Finding the share of Cd replaced by Zn that gives CdTe (zinc blende) a chosen longitudinal speed of sound

We want the longitudinal speed of sound of CdTe (zinc blende) to come to 3.85 km/s, within 0.03 km/s, and ask which share of Cd replaced by Zn achieves this. The answer comes from PBEsol calculations in Quantum ESPRESSO. The choice is restricted to 0, 25, 50, 75 and 100 %, since these are the only settings at which a run can be made.

The first run, at 0 %, gives 3.23 km/s. An extreme setting was used first, and it produced a value below what we want. The search can only go one way from there. The next run, with 50 %, gives 3.48 km/s.

Since we are closer but not yet there, the next run goes further, to 75 %. It gives 3.63 km/s. Right direction, not far enough. At 100 %, one step further, the result is 3.83 km/s. The search is finished, since this value is close enough to 3.85 km/s. It took four runs.